The aim is to find the biaxial strain in the (010) plane at which the density of ZrTiN2 (C2) equals 6.779 g/cm³, within a tolerance of 0.020 g/cm³. The calculations use r2SCAN in the unnamed code. The set of settings at which calculations were possible is limited to -4.5, -3, -1.5 and 0 %.

The search begins at 0 %, where the value obtained is 6.387 g/cm³. Given that the present result is too low, and given that stretching a crystal usually lowers its density, the appropriate next setting is -1.5 %. It gives 6.515 g/cm³. On a linear estimate from the last two points, the target should be reached at roughly -4.6 %. At -4.5 %, the nearest setting available, the calculation gives 6.778 g/cm³. This lies within the tolerance around the target of 6.779 g/cm³, and the search ends after three runs.